Question: which of 15 single layers has a minimum direct gap of 0.59 eV, within 0.05 eV? The minimum direct gap is calculated with rev-vdW-DF2 in CP2K 2026.2, one candidate at a time.

Values of the mean nearest-neighbour distance from earlier calculations are given for each candidate in the table below.

| candidate | mean nearest-neighbour distance (Å) |
|---|---|
| MoTe2 | 2.7532 |
| In2BiSbTe3Se3 | 2.8102 |
| SnS | 2.6185 |
| MoSeS | 2.4616 |
| Ge2SeS | 2.4971 |
| Sn2TeSe | 2.8866 |
| W2MoSe3S3 | 2.4551 |
| GeSb2Te3Se | 2.9596 |
| GeBi2Te3Se | 3.0102 |
| BiSbAs2Te3Se3 | 2.8007 |
| HfPtS4 | 2.4510 |
| WO2 | 2.0412 |
| In2TeSe | 2.7804 |
| HfTiN2Cl2 | 2.1888 |
| ZrHfO4 | 2.0944 |

Among single layers, a larger mean nearest-neighbour distance mostly goes with a smaller minimum direct gap, according to earlier results. The choice of the next candidate follows this trend.

1. BiSbAs2Te3Se3 is taken first. Result: 0.80 eV.
2. The result is too high. Sn2TeSe, with a larger mean nearest-neighbour distance of 2.8866 Å, follows and gives 0.59 eV.

This is within the tolerance of the target, so this crystal is the one sought.